For WMoPb2O8 (I-4), find the biaxial strain in the (100) plane at which the band gap comes to 2.956 eV within 0.007 eV. Each run is a calculation with optB88-vdW in SIESTA 5.4.2. The crystal structures were relaxed beforehand with another method, PBE. The setting must be one of -1.5, 0, +1.5 and +3 %, as no other runs are possible.

To begin, 0 % is tried, giving 2.933 eV. The result lies below the target. To find the direction, a second run is made at +1.5 %: 2.969 eV. Between the neighbouring settings 0 % and +1.5 % the result passes the target of 2.956 eV, yet both miss the tolerance. So the search ends without a match. +1.5 % comes closest with 2.969 eV, and a straight line between the two points gives about +1.0 % for the target.